Here we search for one setting. What strain along [0001] under uniaxial stress brings the volume per atom of TiSiC2 (P6_3mc) to 12.047 Å³? We accept any result within 0.020 Å³. The runs use VASP 6.6.1 with PBE. Keep in mind that we cannot pick any setting we like. Runs exist for -3, -1.5, 0, +1.5 and +3 % and nothing else.

We begin with a run at 0 %. It returns 11.834 Å³.

Physics tells us that stretching a crystal usually gives it more volume. The value is too low, so we step to +3 %. The result is 12.049 Å³. The result lies within the tolerance. The search is over after two runs.